Finding the strain along [1-100] under uniaxial stress that gives Mn2Sn (P6_3/mmc) a chosen uniaxial stress

The question now is at which strain along [1-100] under uniaxial stress the uniaxial stress of Mn2Sn (P6_3/mmc) reaches 0.664 GPa, to within 0.100 GPa. I answer it with PBE calculations in GPAW. Keep in mind that the only settings I am able to compute are -1, -0.5, +0.5 and +1 %.

At −1 % I obtain −1.351 GPa. Since the value is too low and more stretching needs more tensile stress, I shift to +0.5 %. The result there is 0.611 GPa. That is within the tolerance, so I stop here.